To find the biaxial strain in the (0001) plane that gives Si3Ge3N8 (P-6) a strain normal to the plane of -0.4 % (within 0.1 %), I ran the unnamed code with PBE at several settings. Keep in mind that the settings are limited to -2, -1, +1 and +2 %.

At -2 %, the result was 0.9 %. The value so far is too high. We know that a crystal that is stretched in a plane usually gets thinner across it. So I tried +1 % next. It gives -0.4 %. So +1 % does it, with -0.4 %. In total I needed two runs.